**Search among films with (100) faces for a given minimum direct gap**

Using LDA in CP2K, candidates from 15 films with (100) faces are calculated one after another to find a minimum direct gap of 3.73 eV, within 0.20 eV. Earlier calculations give the mean nearest-neighbour distance of each candidate, as listed below.

| candidate | crystal structure | film | mean nearest-neighbour distance (Å) |
|---|---|---|---|
| Sc2AlN3(100) | C2/m | 9.2 Å | 2.0283 |
| BSbO4(100) | I-4 | 7.2 Å | 1.5189 |
| Sc2GeTe4(100) | I-4m2 | 5.8 Å | 2.7369 |
| Al2InSbAs2(100) | Imm2 | 4.2 Å | 2.4470 |
| SiO2(100) | – | 8 Å, O at the surface | 1.6115 |
| Ca2ZnN2(100) | I4/mmm | 3.6 Å | 1.9587 |
| Ga2O3(100) | C2/m | 12.1 Å | 1.8587 |
| Al2O3(100) | C2/m | 5.8 Å | 1.7707 |
| LaAlO3(100) | I4/mcm | 5.4 Å | 1.9260 |
| ZrO2(100) | P4_2/nmc | 7.2 Å | 1.9981 |
| AlGaInN3(100) | P2_1 | 9.8 Å | 1.8919 |
| GaIn2N3(100) | Cmc2_1 | 10.4 Å | 1.9923 |
| MgGe3SnO8(100) | – | 10 Å, Sn at the surface | 1.8887 |
| Sc2GeS4(100) | I-4m2 | 7.8 Å | 2.4365 |
| TiSiO4(100) | Cmmm | 6.2 Å | 1.7401 |

For films with (100) faces, earlier results point to a link: a larger mean nearest-neighbour distance usually comes with a smaller minimum direct gap. The search uses this as a guide.

The first candidate is Al2InSbAs2(100), with a minimum direct gap of 1.54 eV. Since the result is below the target, the next candidate has a smaller mean nearest-neighbour distance. The choice is ZrO2(100) (1.9981 Å), which gives 3.39 eV. From a linear estimate through the last two results, the target lies near a mean nearest-neighbour distance of 1.9156 Å. The closest remaining candidate is LaAlO3(100), at 1.9260 Å, which gives 3.82 eV. Here the search stops, since this crystal meets the target within the tolerance.